# A search over crystals that contain tin for a target band gap

The goal is a band gap of 1.8 eV, within 0.1 eV. The candidates are 11 crystals that contain tin. We compute them one by one using r2SCAN+rVV10 in the unnamed code. Here is the volume per atom of each candidate. We know these from earlier calculations.

\begin{tabular}{lrr}
\hline
candidate & structure & volume per atom (Å³) \\
\hline
MgZn2Sn5O8 & Pmm2 & 16.452 \\
SnSe2 & P6\_3/mmc & 24.686 \\
Hf3SnO8 & I-42m & 11.114 \\
SnS2 & P6\_3mc & 23.101 \\
Ni3Sn4 & C2/m & 17.499 \\
MgSn3O4 & Amm2 & 17.077 \\
NiPd2Sn4 & Cm & 19.429 \\
SnPb3Te4 & Pm-3m & 33.581 \\
ZnSn4PbN2 & P-6m2 & 20.414 \\
SnSe2 & I4/mcm & 25.456 \\
SnO2 & rutile & 12.001 \\
\hline
\end{tabular}

Here is a rule of thumb for crystals that contain tin. When the volume per atom is larger, the band gap is mostly smaller. Earlier results support this, and we use it to choose.

Take Ni3Sn4 first. It gives 0.0 eV.

That is too low. So we want a crystal whose volume per atom is smaller. We take Hf3SnO8, with a volume per atom of 11.114 Å³. It gives 4.4 eV.

Fit a line through the two latest results. It suggests a volume per atom of roughly 14.887 Å³. Among the rest, MgZn2Sn5O8 is closest with 16.452 Å³. That gives 1.3 eV.

Too low. We move to SnO2, whose volume per atom is smaller at 12.001 Å³. That gives 1.8 eV.

That result falls inside the tolerance. The search ends here with this crystal, after four runs.